The exercise asked which of 15 crystals that contain sulfur had a transverse speed of sound of 3.1 km/s, within 0.1 km/s. The transverse speed of sound was calculated with PET-OMat-S in UPET, one candidate at a time.

Before any runs were made, the mean atomic mass of every candidate was available, and the table listed it.

| candidate | mean atomic mass (u) |
|---|---|
| Na6ZnSe2S2 (Cmc2_1) | 39 |
| In2CdS4 (spinel) | 67 |
| NaFeS2O8 (C2/m) | 23 |
| Ca3SeS2 (P-3m1) | 44 |
| LiScTeS (Pmm2) | 53 |
| ZnAlAsS (R3m) | 50 |
| MgCuS2 (P-4m2) | 38 |
| Zn4Be2Se3S3 (Cm) | 51 |
| ScTlAg2S4 (I-4) | 74 |
| Mg6Te4SeS (Cm) | 64 |
| AlGa2In3Te4S4 (Pm) | 82 |
| Pb4Te2SeS (P2/m) | 149 |
| Sr3Nb2S7 (C2/m) | 56 |
| Sn4Se3S5 (Cm) | 73 |
| Sr3Ru2S7 (C2/m) | 57 |

For crystals that contain sulfur, earlier results indicated that a higher mean atomic mass mostly went with a lower transverse speed of sound. We used this to choose among the candidates.

1. For the first candidate, ScTlAg2S4, the calculation gave 1.4 km/s.
2. The value lay below the target, so the search moved to a lower mean atomic mass. For NaFeS2O8, with 23 u, the calculation gave 3.1 km/s.

This crystal fell within the tolerance, so the search was complete after two runs.